The aim is to identify the biaxial strain in the (001) plane for which SiGe (Cm) exhibits a band gap of 0.36 eV within 0.01 eV. The calculations employ r2SCAN+rVV10 as implemented in VASP 6.6.1. Runs could be performed exclusively at 0, +1, +2 and +3 %, and no intermediate settings were considered.

The search starts at +2 % and returns 0.54 eV.

The result exceeds the target. As the direction of the dependence is not yet known, a further run at +3 % is performed, yielding 0.36 eV. With this result inside the tolerance, the search is complete after two runs in total.